# Finding the pressure that gives Ba3Ti2PbO9 (Amm2) a set band gap

Which pressure gives Ba3Ti2PbO9 (Amm2) a band gap of 1.16 eV, within 0.04 eV? Runs with PBEsol in Quantum ESPRESSO 7.5 settle it. Geometries come from an earlier relaxation with PBE. Calculations are limited to the settings 0, 4, 8 and 16 GPa.

We start at 8 GPa and obtain 1.59 eV.

The value exceeds the target. To find the direction, a second run is made at 0 GPa. It gives 1.19 eV. The result is close enough to 1.16 eV, and the search ends here.